## Selecting a crystal from crystals of space group R3m by its minimum optical phonon frequency

Among 15 crystals of space group R3m, the workflow searches for one with a minimum optical phonon frequency of 21.66 cm⁻¹ within 2.00 cm⁻¹. The minimum optical phonon frequency is obtained from PET-OMAD-S+D3(BJ) calculations in UPET, one candidate at a time. For each candidate, the volume per atom is already known from previous calculations and is listed below.

```
candidate	volume per atom (Å³)
MgZnSe2	23.426
YInB2N4	10.635
YAl2InN4	10.594
In5BiSb4	33.982
AsPTe2Se	22.981
Zn4CdTe2Se3	24.741
Y2Al2Ga3N7	10.233
Zn4CdS5	19.673
GaAlSb2	27.863
Ga5As4P	21.487
Al4SbAs3	23.624
Ga3AlAs4	22.069
Al4B3As6N	16.504
BiSb3S6	22.739
GaInSb2	30.388
```

Previous results for crystals of space group R3m point to a common trend, in which candidates with a larger volume per atom mostly have a lower minimum optical phonon frequency. This trend is used to pick the next candidate. Starting with YInB2N4, the calculated minimum optical phonon frequency is 69.49 cm⁻¹. The result is above the target. The search therefore moves to a crystal with a larger volume per atom, GaAlSb2 (27.863 Å³), which gives 42.53 cm⁻¹. Since the value is too high, a candidate with a larger volume per atom is chosen next. This is In5BiSb4, whose volume per atom is 33.982 Å³, and its result is 22.45 cm⁻¹. This value matches 21.66 cm⁻¹ within the tolerance, so this crystal is the one that was looked for.